# Matching a wanted lattice parameter a within crystals of space group P6/mmm that contain cadmium

PBEsol calculations in GPAW, one candidate at a time, seek a lattice parameter a of 4.9249 Å (within 0.0300 Å) among 8 crystals of space group P6/mmm that contain cadmium. The mean atomic mass of each candidate is already known:

| candidate | mean atomic mass (u) |
|---|---|
| NaCdC12 | 19.97 |
| CdAgC12 | 26.03 |
| LiCdC12 | 18.82 |
| CdHg2 | 171.20 |
| Cd | 112.41 |
| MgCdC12 | 20.06 |
| CaCd2 | 88.30 |
| Zn2Cd | 81.06 |

For crystals of space group P6/mmm that contain cadmium, earlier results link a higher mean atomic mass mostly to a larger lattice parameter a. The search uses this to choose candidates.

The search starts with CdHg2, whose lattice parameter a comes out as 5.1478 Å. To bring the value down, Cd with a lower mean atomic mass (112.41 u) is calculated next: 4.9747 Å. A linear estimate from the last two results places the target near a mean atomic mass of 95.50 u. The closest remaining candidate is CaCd2, at 88.30 u, giving 4.9117 Å. The result is within the tolerance, and this crystal is the one sought.